The question is at which biaxial strain in the (100) plane the minimum direct gap of PtSnS4 (C2/m) reaches 1.34 eV, within 0.01 eV. We answer it with PBE+D3(BJ) calculations in VASP 6.6.1. In this protocol, the allowed settings are fixed to -2, -1, 0, +1 and +2 %. Intermediate settings cannot be run.

We start at 0 % and obtain 1.27 eV.

This is too low, and one point alone does not tell us which way to move. The second run, at +2 %, gives 1.13 eV.

The last two runs, joined by a straight line, point to roughly -1.0 %. At -1 %, the nearest setting available, the result is 1.30 eV.

A straight line through the two latest points gives about -1.7 %. We run the nearest available setting, -2 %, and get 1.33 eV.

With this, the target of 1.34 eV is met within the tolerance, and the search stops.